**Target maximum zone-centre phonon frequency without LO shift: a search across crystals that contain aluminium**

I looked for a crystal among 12 crystals that contain aluminium with a maximum zone-centre phonon frequency without LO shift of 297.06 cm⁻¹, within 10.00 cm⁻¹, calculating the maximum zone-centre phonon frequency without LO shift for one candidate at a time with PBE+D3 in CP2K 2026.2.

The bulk modulus of each candidate is known from earlier calculations and is listed below.

```
candidate      structure  bulk modulus (GPa)
Al3Sb2As           I-4m2                  57
Al2Ga3Sb3N2         Imm2                  72
AlInCu2Te4           I-4                  53
Al4SbAsP2           Pmm2                  71
Al2TeSe2            R-3m                  38
Al2AsP               R3m                  77
AlAs         zinc blende                  70
Al2SbAs              R3m                  59
Al2PN                R3m                 112
AlGa2As2P          I-4m2                  71
Al4SbAs3            Amm2                  64
Al3As2P             P3m1                  74
```

For crystals that contain aluminium, earlier calculations show that the maximum zone-centre phonon frequency without LO shift mostly rises with the bulk modulus: a higher bulk modulus usually comes with a higher maximum zone-centre phonon frequency without LO shift. This guided my choice.

The first candidate is Al4SbAs3, whose maximum zone-centre phonon frequency without LO shift comes out as 373.55 cm⁻¹. The value is above the target. Moving to a lower bulk modulus, I calculated AlInCu2Te4, whose bulk modulus is 53 GPa, and found 299.70 cm⁻¹. This crystal is therefore the one I was looking for.